At which biaxial strain in the (0001) plane does the band gap of PbSb2O6 (P-31m) reach 2.164 eV, within 0.040 eV? This is determined by calculations with PBEsol in VASP 6.6.1. No settings other than -4.5, -3, -1.5 and 0 % were considered in the calculations.

A first run is made at −4.5 %. It gives 2.430 eV. A value that was too high was obtained in the first run, which used one of the two extreme settings. The remaining candidates all lay on one side, and −3 % was taken next. The result was 2.270 eV. The target is estimated at about −2.0 % by a straight line through the two latest runs. The nearest setting that can be used is −1.5 %, and it gives 2.092 eV. Between the neighbouring settings −3 % and −1.5 % the result passes through the target 2.164 eV, but neither setting gives a value within the tolerance. A straight line through the two results meets the target at about −2.1 %. The closer setting is −1.5 %, with 2.092 eV.

All runs described above are listed in the table below, in the order in which they were carried out.

| strain (%) | band gap (eV) |
|---|---|
| −4.5 | 2.430 |
| −3 | 2.270 |
| −1.5 | 2.092 |